Among 12 crystals of space group I-4m2, we look for one whose formation energy is -2.603 eV/atom, give or take 0.100 eV/atom, using SevenNet-l3i5 in SevenNet 0.13.0 to calculate one candidate after another.

The table shows the mean nearest-neighbour distance for every candidate, taken from earlier calculations.

```
candidate   mean nearest-neighbour distance (Å)
MgZn2Te3                                   2.71
Si2Sn3C                                    2.44
AlGa2SbAs2                                 2.53
BeCd2Se2S                                  2.44
Si2Ge3Pb                                   2.49
AlSb                                       2.83
NbAlO4                                     1.95
ScTaO4                                     2.01
Al5In2P7                                   2.42
In3SbAs2                                   2.73
AlCoNiCu                                   2.53
HfSi2SnO8                                  1.72
```

Earlier results for crystals of space group I-4m2 show that those with a larger mean nearest-neighbour distance mostly have a higher formation energy. This guides the choice of the next candidate.

1. The first candidate is Al5In2P7, with a formation energy of -0.520 eV/atom.
2. The value is above the target, so the next choice is NbAlO4, with a smaller mean nearest-neighbour distance of 1.95 Å, and it gives -2.659 eV/atom.

That matches the target of -2.603 eV/atom within the tolerance, so the search ends with this crystal.